### Search over biaxial strain in the (001) plane for a target strain normal to the plane of In2Ge2O7 (Fd-3m)

Calculations with r2SCAN in VASP are used to find the biaxial strain in the (001) plane at which the strain normal to the plane of In2Ge2O7 (Fd-3m) comes to -1.19 %, within 0.10 %. For this question, results can be obtained at -2, -1, +1 and +2 % only.

A first run was made at +1 %, giving -0.63 %.
The value obtained so far is too high. Since a crystal that is stretched in a plane usually gets thinner across it, the next run is made with +2 %, which gives -1.22 %.
The value is accepted, since it falls within the tolerance of the target. The search ends after two runs.
By interpolation between the runs, a value of exactly -1.19 % is expected at about +1.95 %.